This search covers 8 crystals of space group Pa-3. The target is a band gap of 1.42 eV, within 0.10 eV. We run r2SCAN+rVV10 in the unnamed plane-wave code for one candidate at a time. Earlier calculations give the volume per atom of each candidate. The table lists them.

\begin{tabular}{lr}
\hline
candidate & volume per atom (Å³) \\
\hline
NiSe2 & 17.0 \\
Se2C & 29.4 \\
VTe2 & 25.7 \\
MoSe2 & 20.6 \\
ZrTe2 & 30.2 \\
Te2C & 35.3 \\
TaSe2 & 21.3 \\
CS2 & 26.0 \\
\hline
\end{tabular}

Among crystals of space group Pa-3, the band gap is mostly larger where the volume per atom is larger. This is known from earlier results. We choose candidates with it in mind.

First we calculate VTe2. Its band gap is 0.46 eV. This is too low. So we pick a crystal with a larger volume per atom: ZrTe2, with 30.2 Å³. It gives 0.00 eV. ZrTe2 gives a result further from the target. This contradicts the rule of thumb. Other things besides the volume per atom matter. We keep searching. Since the result is too low, the next candidate has a larger volume per atom. Te2C, with 35.3 Å³, gives 1.38 eV. The search ends here, after three runs. This is the crystal we looked for.